The change in volume per atom of V3GeN (Cmcm) should come to -2.665 %, within 0.200 %. I search over the pressure, with PET-MAD-S 1.6 in UPET 0.3.1. Runs are possible at 2.5, 5, 7.5 and 10 GPa only.

I start at 7.5 GPa. It gives -3.778 %. Below the target. To find the direction, I add a run at 10 GPa. It gives -4.865 %.

A straight line through the last two runs reaches the target at about 4.9 GPa. The nearest setting available is 5 GPa, which gives -2.600 %. That meets the target of -2.665 %, and I end the search.